Runs in SevenNet 0.13.0 with SevenNet-0+D3(BJ) are used to find the pressure at which the lattice parameter a of Cd2HgSeS2 (P3m1) comes to 4.2099 Å, to within 0.0030 Å. The available settings are 0, 0.5, 1, 1.5 and 2 GPa, and no others.

At 0 GPa, the first calculation gives 4.2241 Å. 0.5 GPa is tried next because the value so far is too high and pressure usually shortens the lattice parameters. The result is 4.2095 Å. The run at 0.5 GPa gives 4.2095 Å, which meets the target of 4.2099 Å.